NaCoO2 (R-3m): the share of Co replaced by In needed for a wanted mean nearest-neighbour distance

At which share of Co replaced by In does the mean nearest-neighbour distance of NaCoO2 (R-3m) reach 2.2616 Å, within 0.0100 Å? I answer this with PBEsol calculations in VASP. The settings I can compute are limited to 0, 33.3, 66.7 and 100 %.

Run one, at 66.7 %: 2.0963 Å. This is too low. A single run does not tell me the direction, so I add a run at 100 % and get 2.2670 Å. It matches the target of 2.2616 Å within the tolerance. Search complete. An interpolation between the runs places exactly 2.2616 Å near 98.9 %.